The task in this entry is to find, among 8 crystals that contain palladium, one whose formation energy is −0.5692 eV/atom within 0.0300 eV/atom. Each candidate is calculated separately with BLYP in SIESTA 5.4.2.

From earlier calculations, the candidates have the volumes per atom shown here.

```
candidate           volume per atom (Å³)
ScTaPd2Ge2 (R3m)                    19.6
ScTaPd2Pb2 (R3m)                    23.2
Co3Pd (C2/m)                        12.8
La2ZnPd (P4/mmm)                    27.1
ScTaPd2Sn2 (R3m)                    22.0
PdCu3N (Pm-3m)                      12.4
ScTaPd2Si2 (R3m)                    18.9
Cu6PdRhN2 (P4/mmm)                  12.2
```

Among crystals that contain palladium, a larger volume per atom has mostly gone with a lower formation energy in earlier results. I let this guide which candidate to try. I start with ScTaPd2Pb2 and obtain −0.2675 eV/atom. Since the result lies above the target, I choose a candidate with a larger volume per atom. It is La2ZnPd (27.1 Å³), and the result is −0.5914 eV/atom. This crystal meets the target of −0.5692 eV/atom, so the search ends here.